This memo describes a search for the pressure at which Al2CO (P-6m2) has a minimum direct gap of 2.165 eV, within 0.020 eV. Each run is a calculation with LDA in CP2K. Runs are possible at 0, 3, 6 and 9 GPa and at no other setting.

A first run at 0 GPa gives 2.035 eV.
The starting setting sat at the edge of what is available, and the value it produced is too low. That leaves only settings on one side. Running 6 GPa next gives 2.200 eV.
Because the target lies between the values found at 0 GPa and 6 GPa, the setting 3 GPa in between is tried. It gives 2.119 eV.
The target of 2.165 eV falls between the results of neighbouring settings 3 GPa and 6 GPa. Neither of these is within the tolerance, and there is no setting in between, so the search stops here. The closer of the two is 6 GPa, with 2.200 eV. On a straight line between the two results, 2.165 eV would be reached at about 4.7 GPa.